Calculations with G0W0@PBE in VASP are used to identify which of 12 crystals of two elements has a minimum direct gap of 1.317 eV, to within 0.100 eV. They are done one candidate at a time. Structural relaxation was carried out beforehand, with rev-vdW-DF2.

The table below lists the candidates together with their mean atomic mass, which is already known.

| candidate | structure | mean atomic mass (u) |
|---|---|---|
| InBr | Cmcm | 97.4 |
| MoTe2 | P6_3/mmc | 117.0 |
| SnC | P-6m2 | 65.4 |
| PbTe | rock salt | 167.4 |
| SiC | wurtzite | 20.0 |
| BaO | P4/nmm | 76.7 |
| PbS | rock salt | 119.6 |
| SeBr | Aea2 | 79.4 |
| SnSe2 | CdI2 type | 92.2 |
| PbO | P4/nmm | 111.6 |
| CrSe2 | P6_3/mmc | 70.0 |
| MoO3 | P2_1/m | 36.0 |

Since earlier results for crystals of two elements show that a higher mean atomic mass mostly comes with a smaller minimum direct gap, the candidates are chosen with this in mind.

1. The calculation for MoO3, the first candidate, yields 4.023 eV.
2. The value is above the target, which points to a higher mean atomic mass. Accordingly, PbO (mean atomic mass 111.6 u) is calculated and gives 2.302 eV.
3. A straight line through the last two results puts the target at a mean atomic mass of about 154.9 u. Of the remaining candidates, PbTe comes nearest (167.4 u), and it gives 1.128 eV.
4. Too low. We move to a lower mean atomic mass and take PbS, whose mean atomic mass is 119.6 u. The result is 0.739 eV.
5. For PbS, the value moved away from the target, contrary to the rule of thumb. Evidently the mean atomic mass does not decide the outcome alone, and the search goes on. Since the value lies below the target, MoTe2 follows, with its lower mean atomic mass of 117.0 u. It yields 1.287 eV.

This crystal is therefore the one that was sought, and the search ends here.